## Search among crystals of space group Pmn2_1 for a target band gap

Which of 11 crystals of space group Pmn2_1 has a band gap of 1.758 eV, within 0.100 eV? The band gap is calculated with LDA in GPAW 26.7.0 with local orbitals, one candidate at a time. The crystal structures were relaxed beforehand with PBE+D3(BJ). The following table gives the mean atomic mass of each candidate, known before the search.

```
candidate  mean atomic mass (u)
CuSbTe2                  110.13
CuSbSe2                   85.81
CuSbBr2F2                 63.85
ReMoSeS3                  76.22
W2Se3S                   106.11
CuSbS2                    62.36
WMoTe4                   131.70
NbAsO4                    38.64
W2TeS3                    98.58
AgSbBr2F2                 71.24
LiSbBr2F2                 54.42
```

The choice of the next candidate follows a trend from earlier results for crystals of space group Pmn2_1: where the mean atomic mass is higher, the band gap is mostly smaller.

Run 1: W2Se3S, with a band gap of 0.802 eV. Below target, so the next candidate is ReMoSeS3, with a lower mean atomic mass of 76.22 u. It gives 0.000 eV. Contrary to the rule of thumb, ReMoSeS3 lies further from the target. Factors other than the mean atomic mass play a part. The search goes on. Since the value is below the target, the search moves to a lower mean atomic mass. NbAsO4, at 38.64 u, yields 2.439 eV. A straight line through the last two results puts the target at a mean atomic mass of about 49.13 u. Of the remaining candidates, LiSbBr2F2 comes nearest (54.42 u) and gives 2.633 eV. The result for LiSbBr2F2 moved away from the target, against the rule of thumb. The mean atomic mass alone does not decide the outcome. The search continues. Since the value is above the target, the search moves to a higher mean atomic mass. AgSbBr2F2, at 71.24 u, yields 1.695 eV. This matches 1.758 eV within the tolerance. The search ends here.